Out of 11 films that contain phosphorus, I want one whose ionisation energy comes to 5.5 eV within 0.1 eV. The calculations use PBE in VASP 6.6.1, and I do them for one candidate at a time.

The candidates and their mean nearest-neighbour distances, taken from earlier calculations, are listed below.

| candidate | crystal structure | film | mean nearest-neighbour distance (Å) |
|---|---|---|---|
| In5As2P2N(11-20) | R3m | 8.3 Å | 2.45 |
| Al2Ga2BiSbP2(11-20) | – | 8 Å, Bi at the surface | 2.45 |
| Al3GaSb2P2(11-20) | R3m | 4.2 Å | 2.44 |
| AlIn4P5(100) | Imm2 | 4.1 Å | 2.44 |
| BaMg2P2(11-20) | P-3m1 | 13.2 Å | 2.71 |
| In3BiP2(100) | – | 7 Å, P at the surface | 2.71 |
| Al3Ga3Sb3As2P(10-10) | P31m | 18.8 Å | 2.50 |
| ZnP2(001) | P2_1/c | 7.4 Å | 2.21 |
| GaIn4As3P2(100) | Imm2 | 8.5 Å | 2.56 |
| Al4Bi2SbP(11-20) | P3m1 | 8.7 Å | 2.59 |
| ZnGeP2(110) | I-42d | 3.9 Å | 2.27 |

Earlier results for films that contain phosphorus show that those with a larger mean nearest-neighbour distance mostly have a lower ionisation energy. This relation guides the choice among the candidates. For BaMg2P2(11-20), the first candidate, I get 4.0 eV. The value lies below the target, which points to a smaller mean nearest-neighbour distance. The next candidate is ZnGeP2(110), with 2.27 Å, and it yields 5.7 eV. Since the result is above the target, I picked a crystal with a larger mean nearest-neighbour distance: Al3GaSb2P2(11-20), at 2.44 Å. It gives 5.4 eV. That is within tolerance of the target, so this is the crystal the search was for.